# Finding the pressure at which RbBr (rock salt) reaches the wanted minimum direct gap

To see where the minimum direct gap of RbBr (rock salt) comes to 4.575 eV within 0.030 eV, I varied the pressure and calculated each case with PBEsol in VASP. The settings available to me are 0, 1.5, 3 and 4.5 GPa, and nothing in between.

Starting at 1.5 GPa, I got a value of 4.425 eV.

That is too low, and from one run I couldn't tell which way to go, so I tried 3 GPa next. It gave 4.586 eV. That falls within the tolerance, so I did not need further runs. It took two runs in all.